Among 10 crystals with the zinc-blende structure, one with an elastic constant C12 of 72.4 GPa within 4.0 GPa is searched for. Each candidate is calculated in turn with optB88-vdW using CP2K 2026.2.

The table below lists the volume per atom of every candidate, as obtained in earlier calculations.

| candidate | volume per atom (Å³) |
|---|---|
| GaAs | 24.11 |
| AlN | 10.59 |
| SiC | 10.48 |
| TaC | 14.01 |
| SnC | 16.81 |
| GaN | 11.91 |
| ZnS | 20.30 |
| SiGe | 22.17 |
| BP | 11.82 |
| TiC | 13.21 |

Earlier results for crystals with the zinc-blende structure show that those with a larger volume per atom mostly have a lower elastic constant C12. This is used to guide the choice of candidates.

The search starts with GaN, for which 129.8 GPa is obtained.

Too high. A larger volume per atom is chosen next, that of SnC (16.81 Å³), which yields 73.3 GPa.

This crystal is therefore the one that was sought, and the search ends.